A search over crystals of three elements for a target band gap

We have 10 crystals of three elements. We want one with a band gap of 0.38 eV, give or take 0.04 eV. Each candidate is calculated separately with PBE+D3 in SIESTA 5.4.2. All structures had already been relaxed with PBE+D3(BJ). The values here were calculated on those structures.

We do know the mean atomic mass of every candidate. The table lists it:

```
candidate        mean atomic mass (u)
Ga3InS4 (P3m1)                     57
SiPbO3 (Cmcm)                      57
GaIn3Se4 (Cm)                      91
Ga3InSe4 (P3m1)                    80
GaIn3Te4 (Cm)                     116
AlAgCl4 (C2/m)                     46
Bi3SbTe6 (R3m)                    151
GaIn3S4 (Cm)                       68
AlInS3 (Cm)                        48
MgSn3O4 (Cm)                       56
```

Earlier results give us a hint for crystals of three elements. Those with a higher mean atomic mass mostly have a smaller band gap. We let this guide the choice.

The first candidate is GaIn3Te4. Its band gap comes out at 0.15 eV. Too low. We move to GaIn3Se4, whose mean atomic mass is lower at 91 u. That gives 0.36 eV. This is close enough to 0.38 eV. So this crystal is the one we wanted.